## Matching a wanted volume per atom within a set of crystals that contain germanium

Among 10 crystals that contain germanium, one with a volume per atom of 12.37 Å³, within 0.60 Å³, is sought. Calculations with LDA in CP2K 2026.2 are run one candidate at a time. The table below gives the mean atomic mass of each candidate, which is already known.

```
candidate   structure  mean atomic mass (u)
Si3GeN4O2          P1                 24.49
SiGe3            P3m1                 61.49
Cs2GeSnCl6     P4/mmm                 66.99
Cd2GeSnAs4       Aem2                 89.48
Si2Ge           I-4m2                 42.93
GeSb4Te7        P-3m1                121.07
Si7Ge4Sn           Cm                 50.49
Zn2GeTe3         P3m1                 97.70
Ge2SnPb3P6       P31m                 89.28
CoNi3Ge8       P4/mmm                 68.00
```

For crystals that contain germanium, earlier results link the mean atomic mass and the volume per atom. A higher mean atomic mass mostly means a larger volume per atom. The choice of candidates follows this rule.

The first candidate is GeSb4Te7. Its volume per atom comes out at 30.32 Å³.

The result is above the target. The next choice is Si2Ge, with a lower mean atomic mass of 42.93 u. It gives 20.24 Å³.

Since the value is too high, we move to a lower mean atomic mass. The candidate is Si3GeN4O2 (24.49 u), which gives 12.00 Å³.

The value fits the target within the tolerance. The search ends after three runs.